### Tuning the minimum direct gap of Sr2TiSnO6 (Pmm2) by pressure

This search looks for the pressure at which Sr2TiSnO6 (Pmm2) has a minimum direct gap of 2.582 eV, within 0.010 eV. Each run uses PBEsol in VASP 6.6.1. Runs are available only at 0, 2.5, 5 and 7.5 GPa.

The first setting is 0 GPa. It gives 2.859 eV. The starting setting was the most extreme one available. Its value exceeded the target. Settings on the far side do not exist, so the search moved the other way. With 2.5 GPa, the value is 2.754 eV. The last two runs, joined by a straight line, point to about 6.6 GPa. The next run is at 7.5 GPa, the nearest setting. It gives 2.584 eV. No further runs are needed. The tolerance is met.

Each run described above appears in the table below. The order is the order of computation.

```
pressure (GPa)  minimum direct gap (eV)
0                                 2.859
2.5                               2.754
7.5                               2.584
```